### Screening crystals of three elements for a target transverse speed of sound

The aim is to find which of 11 crystals of three elements has a transverse speed of sound of 5.492 km/s, within 0.090 km/s. The transverse speed of sound is calculated with LDA in CP2K 2026.2, one candidate at a time. Each candidate's volume per atom, as obtained in earlier calculations, is given in the table.

| candidate | structure | volume per atom (Å³) |
|---|---|---|
| Cd3HgTe4 | P-43m | 33.641 |
| In2PN | P-4m2 | 19.672 |
| In4SbAs3 | P-43m | 29.119 |
| GaInBi2 | P-4m2 | 33.524 |
| YSc2N3 | Immm | 11.937 |
| PbTiO3 | P4mm | 12.123 |
| GaIn3As4 | P-43m | 26.234 |
| MgSiP2 | I-42d | 20.396 |
| ZnHgS2 | P3m1 | 21.532 |
| GeSnSe2 | P4/mmm | 23.448 |
| In4SeS3 | Pm-3m | 22.031 |

The choice is guided by earlier results for crystals of three elements: where the volume per atom is larger, the transverse speed of sound is mostly lower.

First, PbTiO3 is calculated: 2.660 km/s.

The result is too low. Next is YSc2N3, whose volume per atom is smaller (11.937 Å³), giving 5.459 km/s.

With the target of 5.492 km/s met within tolerance, this crystal ends the search. In total, two runs were made.